Determination of the share of Zn replaced by Mg required for a target mean nearest-neighbour distance in Zn3HgTe2S2 (Cm)

Calculations at the MACE-MPA-0+D3(BJ) level with MACE 0.3.16 were used to find the share of Zn replaced by Mg for which the mean nearest-neighbour distance of Zn3HgTe2S2 (Cm) equals 2.563 Å to within 0.005 Å. The available settings are restricted to 0, 16.7, 66.7, 83.3 and 100 %.

The search was started at 83.3 %, where 2.540 Å was found. The value was too low. To establish the direction of the change, a further run was carried out at 66.7 %, which gave 2.519 Å. The last step went in the wrong direction, so 100 %, on the other side, was tried next. It gave 2.563 Å. This result agrees with the target within the tolerance, so that no further runs were required.